At which pressure does the density of HfTaN2 (P-6m2) hit 14.93 g/cm³, within 0.02 g/cm³? We find out by running PBEsol calculations in VASP. The settings available for runs are 0, 2, 4, 6 and 8 GPa, and only those.

At 0 GPa, the first result is 14.83 g/cm³. So far the result is too low. We know that pressure raises the density, so that points to 2 GPa as the next setting. It gives 14.92 g/cm³. Close enough to the target of 14.93 g/cm³, so we are done after two runs.